**Finding a crystal with a wanted band gap among crystals of space group Cm**

Using optB88-vdW in SIESTA, we will calculate the band gap of 10 crystals of space group Cm one by one until we find one at 1.60 eV, allowing a deviation of 0.07 eV. One detail to keep in mind is that the crystal structures were relaxed with PBEsol before these calculations were made. We already know the mean atomic mass of all candidates. It is listed below.

```
candidate,mean atomic mass (u)
Al3Ga2InP6,43.4
AlGa2As3,65.2
Al6AsP5,32.6
Ge2Bi2Te3Se2,122.7
AlGa2InO6,37.7
Hf2Nb3CN4,70.4
SiGe,50.4
Sc2Al3BN6,22.1
TaNb5AsP5,72.9
Ge2BiSb3Se8,96.5
```

What do earlier results for crystals of space group Cm tell us? Mostly, a higher mean atomic mass goes together with a smaller band gap, and we will let this guide the choice.

Starting with TaNb5AsP5, the calculation yields 0.00 eV.

That falls short, so the next candidate is Sc2Al3BN6, with a lower mean atomic mass of 22.1 u. Its result is 1.78 eV.

Next, we draw a straight line through the last two results. It meets the target near a mean atomic mass of 27.2 u, so we take Al6AsP5, the closest remaining candidate at 32.6 u, and get 1.58 eV.

This is the crystal we were looking for, so the search is finished.